Aim: find the strain along [100] under uniaxial stress at which La2ScAlO6 (I4/m) has a density of 6.09 g/cm³ (tolerance 0.01 g/cm³). Method: MACE-MPA-0, run in MACE 0.3.16. Possible settings for the runs: -2, -1, 0, +1 and +2 % only.

At +1 % the result is 6.03 g/cm³. −1 % next, because the value is too low and stretching a crystal usually lowers its density. Result: 6.09 g/cm³. Inside the tolerance, so search finished. Total: two runs.